### Adjusting the strain along [001] under uniaxial stress to reach a set volume per atom in NiPt (P2)

Using MEAM in LAMMPS, we determined the strain along [001] under uniaxial stress required for the volume per atom of NiPt (P2) to equal 13.17 Å³ within 0.01 Å³. Runs are available at -1.6, -0.8, 0, +0.8 and +1.6 % and at no other settings.

The first run was performed at +0.8 % and gave 13.14 Å³.

The current result was too low, and given that stretching a crystal usually gives it more volume, the appropriate next setting was +1.6 %. This run returned 13.17 Å³.

The result is within the tolerance, and no further runs were needed. In total the search took two runs.